This search looks for the thickness of a film with (110) faces that gives Fe (bcc) a net spin moment per atom of 2.37 μB, allowing 0.01 μB. All runs are done in VASP 6.6.1 with PBEsol. The available settings are restricted to 5.9, 7.9, 9.9 and 11.9 Å.

Run 1 is made at 11.9 Å. Result: 2.28 μB. The first run used the outermost setting and gave a value that is too low. Only settings on one side remain, so the next run uses 7.9 Å. It gives 2.37 μB. The result matches 2.37 μB within the tolerance. The search ends here.